### A target density of states at the Fermi level among crystals that contain tellurium

There are 9 crystals that contain tellurium to choose from, and the target is a density of states at the Fermi level of 0.62 states/eV per atom, within 0.03 states/eV per atom. Each candidate gets its own LDA calculation in VASP. Each candidate's volume per atom has been calculated before, and the values are listed below.

| candidate | structure | volume per atom (Å³) |
|---|---|---|
| NbTeSe | R3m | 23.1 |
| ReTeSe | R3m | 21.3 |
| CoSb6Te2 | P-62m | 25.3 |
| PtTe2 | CdI2 type | 23.8 |
| Bi2SbTe3 | P-3m1 | 30.7 |
| SiTe2 | CdI2 type | 26.2 |
| NbTe2 | CdI2 type | 24.8 |
| GeTe | Pnma | 25.9 |
| GeTe | NiAs type | 25.8 |

Among crystals that contain tellurium, a larger volume per atom has mostly gone together with a lower density of states at the Fermi level in earlier results, and that pattern guides the search. To begin, NbTeSe is calculated. Its density of states at the Fermi level is 0.93 states/eV per atom. Since the value is above the target, SiTe2 follows, its volume per atom of 26.2 Å³ being larger. It returns 0.50 states/eV per atom. A linear estimate aims at a volume per atom of about 25.3 Å³, and CoSb6Te2, at 25.3 Å³, is the nearest candidate remaining. It gives 0.63 states/eV per atom. This is the crystal the search was looking for, found after three runs.